The question here is at which biaxial strain in the (11-20) plane the minimum direct gap of SnC (P6_3mc) reaches 0.974 eV, within 0.007 eV, and we answer it with PBEsol calculations in Quantum ESPRESSO 7.5. We're limited here, because the only settings available for a run are -2.4, -1.6, -0.8 and 0 %.

The first run is at 0 %, and it comes out at 0.908 eV. An extreme setting was tried first, and its value is too low. The search therefore moves to the remaining side, starting with −0.8 %, which yields 0.952 eV. Right direction, not enough distance, so we push on to −1.6 %, which gives 0.988 eV. Here the search ends without a setting that works. The target of 0.974 eV lies between the results for −1.6 % and −0.8 %, which are neighbours among the available settings, but neither result is within the tolerance. The closer of the two is −1.6 %, with 0.988 eV, and a straight line between the two results would reach the target at about −1.29 %.